### Which pressure gives Ca5Se4O (I4/mmm) the wanted volume per atom

Goal: find the pressure at which the volume per atom of Ca5Se4O (I4/mmm) reaches 22.571 Å³, within 0.100 Å³. Calculations with PBEsol in VASP 6.6.1 are used to answer this. Of all possible settings, only 0, 2, 4 and 8 GPa can be used in a run.

Starting point 0 GPa yields 23.348 Å³.

With the value too high and the fact that pressure lowers the volume per atom, 2 GPa is the next setting to run. It yields 22.549 Å³.

This meets the tolerance. Search finished.